At what pressure does the density of AlGaBN3 (P3m1) reach 4.582 g/cm³, within 0.010 g/cm³? Calculations with r2SCAN in the unnamed code answer this. For this search, the available settings are 0, 3, 6, 9 and 12 GPa. Values in between cannot be calculated.

The first run, at 0 GPa, gives 4.465 g/cm³. We know that pressure raises the density. The current value is too low. This points to 3 GPa as the next setting. The result is 4.522 g/cm³. Next comes a linear estimate. The last two runs point to about 6.2 GPa. At 6 GPa, the closest setting, the result is 4.577 g/cm³. That is close enough to 4.582 g/cm³. The search stops after three runs.